**Identification of a crystal with a target band gap among crystals that contain tin**

Among 11 crystals that contain tin, one is to be found whose band gap equals 1.849 eV within a tolerance of 0.080 eV. The candidates are calculated one after another, with revTPSS in VASP 6.6.1. The table below lists the mean nearest-neighbour distance of the candidates, taken from earlier calculations.

```
candidate  structure  mean nearest-neighbour distance (Å)
GeSnSeS         P3m1                               2.6504
GeSn2Pb4C      P-4m2                               2.6679
GeSnO4         I-4m2                               1.9428
SnO2        P6_3/mmc                               1.9226
HfSnO4        I4_1/a                               2.0214
Sn3N4          Fd-3m                               2.1307
Si2GeSn         P3m1                               2.4679
TiSnPb2O6     P4/mmm                               2.1408
Si3Sn4C           Pm                               2.2881
Cu5AuSn2        Amm2                               2.6323
SiSn            P3m1                               2.6000
```

The selection is guided by earlier results for crystals that contain tin, in which a larger mean nearest-neighbour distance mostly accompanies a smaller band gap.

1. The first candidate chosen is GeSn2Pb4C. Its band gap is calculated as 0.000 eV.
2. As the result is too low, TiSnPb2O6 is taken next, its mean nearest-neighbour distance of 2.1408 Å being smaller. The calculation gives 1.894 eV.

Since the target of 1.849 eV is met within the tolerance, this crystal is taken as the answer.